Among 9 crystals with the rock-salt structure that contain tellurium, a crystal with a shear modulus of 46 GPa ± 1 GPa is sought. Candidates are calculated one after another using GPAW at the r2SCAN level.

The table below lists the formation energy of the candidates, as determined in earlier calculations.

```
candidate,formation energy (eV/atom)
GeTe,-0.0012
YTe,-1.5392
BaTe,-2.0990
CdTe,-0.3906
PdTe,-0.2978
SrTe,-2.0353
LaTe,-1.8349
ZnTe,-0.2299
PbTe,-0.5025
```

Among crystals with the rock-salt structure that contain tellurium, a higher formation energy has mostly been found together with a higher shear modulus in earlier results, and the search is guided accordingly.

1. PdTe was calculated first and yielded 26 GPa.
2. To bring the value up, the next pick had a higher formation energy. It was GeTe, whose formation energy was -0.0012 eV/atom, and the result was 46 GPa.

The target of 46 GPa is thereby met within the tolerance, and this crystal is identified as the one sought.